Goal: find a crystal among 11 films that contain magnesium with an ionisation energy of 6.13 eV ± 0.07 eV. Each candidate gets its own r2SCAN run in VASP.

The table lists the band gap of each candidate, known from previous calculations.

| candidate | crystal structure | film | band gap (eV) |
|---|---|---|---|
| Mg2Hg2SeS3(11-20) | R3m | 4.2 Å | 2.9 |
| MgHgTe2(11-20) | R3m | 6.9 Å | 1.6 |
| Mg5Te3Se2(100) | C2/m | 9.2 Å | 2.1 |
| MgCdSe2(11-20) | R3m | 6.5 Å | 2.5 |
| MgSiO3(0001) | R-3 | 13.7 Å | 4.6 |
| Mg3SnPb2Se6(010) | C2/m | 18.5 Å | 0.7 |
| MgSiN2(11-20) | R-3m | 5.7 Å | 2.7 |
| MgS(10-10) | P6_3mc | 3.5 Å | 1.6 |
| Mg3P2(111) | Pn-3m | 13.9 Å | 1.7 |
| Cs2MgCdBr6(10-10) | P-3m1 | 6.6 Å | 4.2 |
| MgZn4Te5(11-20) | R3m | 8.7 Å | 2.4 |

Guide for the choice: in earlier results for films that contain magnesium, those with a larger band gap mostly also have a higher ionisation energy.

1. Candidate 1 is MgS(10-10), with an ionisation energy of 4.90 eV.
2. That's too low, so next is a crystal with a larger band gap: Cs2MgCdBr6(10-10), at 4.2 eV. It gives 6.08 eV.

That is the one. Finished after two runs.